Finding the biaxial strain in the (001) plane that gives Mg2C3 (Pnnm) a chosen electronic permittivity

The question here is at which biaxial strain in the (001) plane the electronic permittivity of Mg2C3 (Pnnm) reaches 5.62, within 0.01. We answer it with LDA calculations in the unnamed code. The settings we can run are -3.6, -2.4, -1.2 and 0 %, and those are the only ones available to us.

A first run at 0 % gives 5.60. Starting at the edge of the available settings gave a value below what we want. Nothing lies past that edge, so the search can only continue inward, with -2.4 %. That run gives 5.65.

A straight line through the two most recent points crosses the target at about -1.0 %. Running at the nearest setting, -1.2 %, gives 5.62. That is within the tolerance of the target, so the search ends here.